**Tuning the volume per atom of ZnHgTeSe (R3m) by adjusting the biaxial strain in the (10-10) plane**

The question here is at which biaxial strain in the (10-10) plane the volume per atom of ZnHgTeSe (R3m) reaches 28.53 Å³, within 0.04 Å³. We answer it with r2SCAN calculations in GPAW 26.7.0. The available settings for this search are -3, -2, -1 and 0 %, so the answer has to be taken from these alone.

At 0 %, the starting point, the result is 28.84 Å³.

Because stretching a crystal usually gives it more volume, a result that is too high tells us which side of the range to try next. We therefore choose -2 % and obtain 28.24 Å³.

Based on a linear estimate through the last two runs, the target should lie at about -1.0 %. At -1 %, the nearest available setting, the result is 28.54 Å³.

This is within the tolerance of the target, so the search ends here.